I searched for the biaxial strain in the (010) plane at which the calculated mean nearest-neighbour distance of Ti5Nb2N7 (C2/m) equals 2.1347 Å within 0.0010 Å. All runs used PBE in the unnamed code. Only a fixed set of settings could be run, namely 0, +0.75, +1.5 and +2.25 %.

My first calculation was made at +0.75 % and gave 2.1277 Å.

The last result was too low, and because stretching a crystal usually moves its atoms apart, the following run used +1.5 %. It returned 2.1347 Å.

With this value inside the tolerance, I ended the search, having made two runs.